# Target mean nearest-neighbour distance of Al2O3 (R-3c) reached through the biaxial strain in the (0001) plane

For Al2O3 (R-3c), the biaxial strain in the (0001) plane giving a mean nearest-neighbour distance of 1.8452 Å (within 0.0030 Å) is determined by a series of rigid-ion Morse runs in LAMMPS 22 Jul 2025. Calculations are available for -3, -1.5, 0, +1.5 and +3 % only.

A first run at 0 % gives 1.8163 Å. It is known that stretching a crystal usually moves its atoms apart. As the current value is too low, +1.5 % is run next and gives 1.8302 Å. A straight line through the last two runs reaches the target at about +3.1 %. The nearest available setting, +3 %, gives 1.8449 Å. The target of 1.8452 Å is met within the tolerance, and the search is stopped.

All runs described above are listed below in the order in which they were made.

<table>
<tr><th>strain (%)</th><th>mean nearest-neighbour distance (Å)</th></tr>
<tr><td>0</td><td>1.8163</td></tr>
<tr><td>1.5</td><td>1.8302</td></tr>
<tr><td>3</td><td>1.8449</td></tr>
</table>